Screening crystals of space group Pm that contain nitrogen by band gap

PBEsol calculations in VASP 6.6.1 are run on 10 crystals of space group Pm that contain nitrogen, one at a time, until one shows a band gap of 0.8 eV within 0.1 eV. Known values of mean atomic mass for all candidates:

| candidate | mean atomic mass (u) |
|---|---|
| Al2Ga4SbP2N3 | 46.5 |
| Ga2In6As7N | 85.4 |
| Al2Ga4Sb2PN3 | 54.1 |
| ScAlGaInN4 | 39.1 |
| ZrSn2N4 | 55.0 |
| Al5Ga3In2N10 | 35.7 |
| Sc3GaIn2N6 | 43.2 |
| B8PN7 | 13.5 |
| YSc4AlIn2N8 | 39.8 |
| GaIn3N4 | 58.8 |

In earlier results on crystals of space group Pm that contain nitrogen, the band gap was mostly smaller for those with a higher mean atomic mass. This trend guides the choice. For Al5Ga3In2N10, the first candidate, the calculated band gap is 1.3 eV. The last result is above the target, so Al2Ga4SbP2N3 follows, whose mean atomic mass of 46.5 u is higher. It yields 0.0 eV. A straight line through the two latest results reaches the target at a mean atomic mass near 39.9 u. YSc4AlIn2N8 has the closest mean atomic mass of the remaining crystals, 39.8 u, and yields 0.8 eV. That matches the target of 0.8 eV, and the search among the crystals stops here.